A search among crystals that contain lithium for a given minimum direct gap

The target is a minimum direct gap of 1.997 eV, within 0.100 eV. There are 8 crystals that contain lithium to choose from. Each is calculated in turn with r2SCANh in VASP 6.6.1. These calculations start from structures relaxed with a different method, PBEsol. The candidates and their known mean atomic masses are listed below.

\begin{tabular}{lrr}
\hline
candidate & structure & mean atomic mass (u) \\
\hline
LiNbO3 & P2\_1/c & 30 \\
Li3Bi & Fm-3m & 57 \\
CsLiS & P6\_3/mmc & 57 \\
LiAlTe2 & R3m & 72 \\
LiAlS2 & R3m & 25 \\
Li4TaV2BiO12 & R3 & 36 \\
LiAlSe2 & R3m & 48 \\
Li3VO4 & Pmn2\_1 & 17 \\
\hline
\end{tabular}

Among crystals that contain lithium, a higher mean atomic mass mostly goes with a smaller minimum direct gap. This follows from earlier results and guides the search.

We start with LiAlS2, which gives 2.862 eV. Too high. A crystal with a higher mean atomic mass is next. Li4TaV2BiO12 has 36 u and gives 2.688 eV. This is too high, so the next candidate has a higher mean atomic mass: LiAlSe2, with 48 u. It gives 1.934 eV. This is the crystal we were looking for. No more candidates are needed.